Which of 11 crystals that contain oxygen has a mean nearest-neighbour distance of 1.9860 Å, within 0.0300 Å? We calculate the mean nearest-neighbour distance with PBEsol+D3 in SIESTA 5.4.2, one candidate at a time. Each candidate comes with a known mean atomic mass, listed here:

| candidate | structure | mean atomic mass (u) |
|---|---|---|
| Mg3H4O5 | P-3m1 | 13.1 |
| Mg3Zn3Se4O2 | R32 | 51.4 |
| CaSi2O5 | C2/c | 22.0 |
| KBiO3 | R-3 | 59.2 |
| Ge2CO6 | C222 | 28.1 |
| KBiO3 | R-3c | 59.2 |
| AlIn2Cu3O6 | C2/m | 45.3 |
| Mg4SeO3 | Pm-3m | 28.0 |
| In2O3 | R-3c | 55.5 |
| SrCO3 | R-3c | 29.5 |
| MgSn3O4 | I4mm | 55.6 |

We can lean on earlier results for crystals that contain oxygen. In those, crystals with a higher mean atomic mass mostly had a larger mean nearest-neighbour distance. The choice follows this trend. The first candidate is Mg3Zn3Se4O2. Its mean nearest-neighbour distance comes out as 2.2619 Å. That is too high. So next we pick a crystal with a lower mean atomic mass: SrCO3, at 29.5 u. It gives 1.5397 Å. Using a straight line through the last two results, we aim for a mean atomic mass near 43.0 u. The best match left is AlIn2Cu3O6, at 45.3 u. It gives 1.9015 Å. After three runs, the search stops here without a match. The results so far, read together with the rule that guided the search, put the wanted mean atomic mass between 45.3 u and 51.4 u. None of the untried candidates falls in that range. The closest result was for AlIn2Cu3O6, at 1.9015 Å.